For Hf2InC (P6_3/mmc), we look for the biaxial strain in the (0001) plane at which the mean nearest-neighbour distance equals 2.510 Å to within 0.002 Å. Each run uses PET-MAD-S 1.6 in UPET 0.3.1. Calculations can be done at 0, +1.5, +3 and +4.5 % only, which sets the resolution of the answer.

We start at 0 % and obtain 2.479 Å.

The current result is too low, and stretching a crystal usually moves its atoms apart. The search accordingly continues with +3 % and obtains 2.511 Å.

With this, the target is met and the search is complete.